The mean nearest-neighbour distance of Ni7PdSi4Ge4 (Pm) as a function of biaxial strain in the (001) plane: locating a target value

We look for the biaxial strain in the (001) plane that brings the mean nearest-neighbour distance of Ni7PdSi4Ge4 (Pm) to 2.3464 Å, allowing a tolerance of 0.0004 Å. The calculations use PBE in the unnamed plane-wave code. Since calculations could be done at 0, +0.75, +1.5 and +2.25 % only, the question must be answered among these values.

We begin at 0 % and obtain 2.3407 Å.

With the value too low, the relevant fact is that stretching a crystal usually moves its atoms apart. Accordingly the next run uses +0.75 %, giving 2.3436 Å.

Fitting a straight line to the last two runs puts the target at about +1.47 %. We take +1.5 %, as close as we can get, and find 2.3463 Å.

That is close enough to 2.3464 Å, and the search stops after three runs.